Finding the pressure at which ScVSi2 (Pmma) reaches a set lattice parameter b

The question is at which pressure the lattice parameter b of ScVSi2 (Pmma) comes to 7.016 Å, within 0.004 Å. The runs use PBE in Quantum ESPRESSO 7.5. Calculations can be done at 0, 2.5, 5 and 7.5 GPa and at no other setting.

Run 1 is at 0 GPa. It gives 7.072 Å. Result so far: too high. From physics, pressure usually shortens the lattice parameters. The search therefore continues with 2.5 GPa, which gives 7.039 Å. From the last two runs, a straight line puts the target at about 4.2 GPa. At 5 GPa, the closest setting, the run gives 7.016 Å. The result is close enough to the target. No further run is needed.